**Finding the biaxial strain in the (001) plane that gives Hf2TiMoSi4 (Pm) a target strain normal to the plane**

Here the goal is a strain normal to the plane of -1.136 % for Hf2TiMoSi4 (Pm), to within 0.200 %, by adjusting the biaxial strain in the (001) plane. I did the calculations with PBE in VASP. I can only run the calculations at -2, -1, +1 and +2 %, so the answer has to come from one of those settings.

First I tried +2 %. That gives -1.975 %. So far the value is too low. We know that a crystal that is stretched in a plane usually gets thinner across it, so the next setting I tried was -1 %. It gave 1.073 %. The straight line through the last two results hits the target around +1.2 %. The closest setting is +1 %, and that gives -1.002 %. That falls inside the tolerance, and the search took three runs in total.